### Screening crystals that contain tellurium for a chosen effective electron mass

The target is an effective electron mass of 0.43 mₑ, within 0.02 mₑ. The candidates are 14 crystals that contain tellurium. Each run uses PBE in CP2K 2026.2 on one candidate. The structures used here come from an earlier relaxation with PBEsol. Previous calculations provide the minimum direct gap of all candidates. The table below lists them.

| candidate | structure | minimum direct gap (eV) |
|---|---|---|
| Sr3TeO6 | R-3 | 3.6 |
| NaAlTe2 | I4/mcm | 1.3 |
| Cd5TeSe4 | I-4m2 | 0.5 |
| Zn2TeSe | P2 | 0.5 |
| Nb2Te2O9 | Fdd2 | 3.0 |
| ZnCd6Te6S | Cm | 0.7 |
| MgTeH2O5 | C2/c | 2.7 |
| Mg5TeSe4 | I-4m2 | 2.1 |
| Sr2MgTeO6 | C2/m | 2.4 |
| Cd6Te5Se | P3m1 | 0.5 |
| Ca2TeO5 | C2/c | 2.6 |
| W2TeO9 | P-3m1 | 2.1 |
| Pb3TeSeS | P3m1 | 0.4 |
| Zn3TeO6 | R3 | 1.2 |

The choice of candidates is guided by earlier results. For crystals that contain tellurium, those with a larger minimum direct gap mostly have a larger effective electron mass.

1. The first run is for Zn2TeSe. It gives 0.06 mₑ.
2. The target is higher than this. A larger minimum direct gap is needed. Mg5TeSe4, with 2.1 eV, yields 0.19 mₑ.
3. This is below the target. The next crystal is Nb2Te2O9, whose minimum direct gap of 3.0 eV is larger. It gives 1.14 mₑ.
4. A linear estimate gives about 2.3 eV for the minimum direct gap. Among the remaining crystals, Sr2MgTeO6 at 2.4 eV is nearest. It gives 0.44 mₑ.

This is within the tolerance. This crystal is the one sought.